Effective hole mass of crystals of three elements: locating a target value

Task: find, among 16 crystals of three elements, a crystal whose effective hole mass is 0.100 mₑ (tolerance 0.020 mₑ). Method: PW91, program: SIESTA 5.4.2, one candidate per run. The structures used here are those relaxed with PBEsol. The following table lists the band gap of each candidate, known from earlier calculations.

```json
[
  {"candidate": "Cd4HgTe5", "structure": "R3m", "band gap (eV)": 0.436},
  {"candidate": "HfSnO4", "structure": "I4_1md", "band gap (eV)": 2.131},
  {"candidate": "Lu2ZnS4", "structure": "spinel", "band gap (eV)": 0.496},
  {"candidate": "ScAlN2", "structure": "R-3m", "band gap (eV)": 0.749},
  {"candidate": "Sr3AsN", "structure": "Pnma", "band gap (eV)": 0.735},
  {"candidate": "Al5GaN6", "structure": "P3m1", "band gap (eV)": 3.619},
  {"candidate": "Si4GeC5", "structure": "R3m", "band gap (eV)": 1.953},
  {"candidate": "Al5GaSb6", "structure": "P3m1", "band gap (eV)": 0.637},
  {"candidate": "Al5GaAs6", "structure": "P3m1", "band gap (eV)": 1.340},
  {"candidate": "Mg4CdO5", "structure": "I4/mmm", "band gap (eV)": 1.506},
  {"candidate": "Ti3SnO8", "structure": "R-3", "band gap (eV)": 1.661},
  {"candidate": "Ga2CdTe4", "structure": "I-4", "band gap (eV)": 1.199},
  {"candidate": "Ca3AsN", "structure": "Pnma", "band gap (eV)": 0.909},
  {"candidate": "ScGaN2", "structure": "R-3m", "band gap (eV)": 1.437},
  {"candidate": "Lu3InN4", "structure": "C2/m", "band gap (eV)": 0.773},
  {"candidate": "SiSnC2", "structure": "P3m1", "band gap (eV)": 0.726}
]
```

Within crystals of three elements, earlier results show that candidates with a larger band gap mostly have a larger effective hole mass. The next candidate is chosen accordingly.

We start with Ga2CdTe4. The result is 0.207 mₑ. The value is above the target. The next candidate, Ca3AsN, has a smaller band gap of 0.909 eV and yields 0.257 mₑ. The result for Ca3AsN moved away from the target, against the rule of thumb. The band gap is therefore not all that counts. The search continues. To lower the result, Lu2ZnS4 is taken next, with a smaller band gap of 0.496 eV. It gives 0.413 mₑ. Lu2ZnS4 breaks the rule of thumb: its result is further from the target. Other factors than the band gap matter here. The search continues. Since the value exceeds the target, we move to a smaller band gap and take Cd4HgTe5, whose band gap is 0.436 eV. The result is 0.106 mₑ. This crystal meets the target 0.100 mₑ within the tolerance, so it is the one sought. The search ends after four runs.